Locating the pressure at which SiGeSn2 (R3m) reached the desired mean nearest-neighbour distance

The question was at which pressure the mean nearest-neighbour distance of SiGeSn2 (R3m) would reach 2.5091 Å, within 0.0010 Å. Calculations with PBEsol in GPAW were used to answer it. Calculations could be performed at 0, 0.5, 1 and 1.5 GPa, and at these settings alone.

Starting at 0 GPa, the calculation gave 2.5126 Å.
So far the result had been too high. It is known that pressure usually brings the atoms closer together. The search therefore moved to 0.5 GPa, and this gave 2.5059 Å.
0 GPa and 0.5 GPa were neighbouring settings, and the target of 2.5091 Å lay between their results, yet neither came within the tolerance. The closer was 0.5 GPa, with 2.5059 Å. A straight line between the two results reached the target at about 0.26 GPa.